We search 11 crystals of 5 elements for one with a formation energy of −0.70 eV/atom, within 0.10 eV/atom. Each candidate is calculated in turn with PBEsol in the unnamed code. Earlier calculations give the volume per atom for every candidate, as listed here.

```
candidate             volume per atom (Å³)
MgZnSi2Sb2As2 (C2)                    25.2
LaYSiGeO7 (P1)                        14.1
Ba2SrCaAg4Bi4 (C2/m)                  29.4
BaCaScTaO6 (F-43m)                    13.3
Al2GaInBP5 (R3m)                      19.5
ZnAg2SnSe3S (Cm)                      24.7
BaSrVSbO6 (Pm)                        16.4
ZrHfSnPb3O9 (Cm)                      14.2
NaCdAgSiS4 (I-4)                      22.6
BaSrHfTiO6 (Pmm2)                     13.2
GaAg2BSe2S2 (C2)                      19.7
```

The choice is guided by a trend seen in earlier results for crystals of 5 elements: a larger volume per atom mostly means a higher formation energy.

1. First we calculate BaCaScTaO6 and obtain −3.22 eV/atom.
2. The result is below the target. Next is ZnAg2SnSe3S, with a larger volume per atom of 24.7 Å³, which gives −0.32 eV/atom.
3. From the last two results, a linear estimate suggests a volume per atom of about 23.2 Å³. We take NaCdAgSiS4, the nearest remaining crystal at 22.6 Å³, and get −0.68 eV/atom.

This crystal meets the target of −0.70 eV/atom, so the search stops after three runs.